We look for the share of Sb replaced by Bi at which the lattice parameter a of Sb2S2O (single layer) reaches 4.155 Å, within 0.008 Å, using r2SCAN in VASP 6.6.1. We can run at 0, 25, 50, 75 and 100 % only.

At 75 %, the first result is 4.181 Å. That is too high, and one run does not show which way to go, so a second run follows at 100 %. It gives 4.237 Å. Wrong direction. We switch to 25 % on the other side and get 4.103 Å. From a straight line through the two latest results, the target should lie near 54 %. The closest setting, 50 %, gives 4.141 Å. Since 4.155 Å falls between the results for the neighbouring settings 50 % and 75 %, and neither is within the tolerance, the search stops here. The nearer result is that of 50 %, 4.141 Å. A straight line between the two reaches the target at roughly 59 %.

The following table gives each run in turn, from first to last.

| share replaced (%) | a (Å) |
|---|---|
| 75 | 4.181 |
| 100 | 4.237 |
| 25 | 4.103 |
| 50 | 4.141 |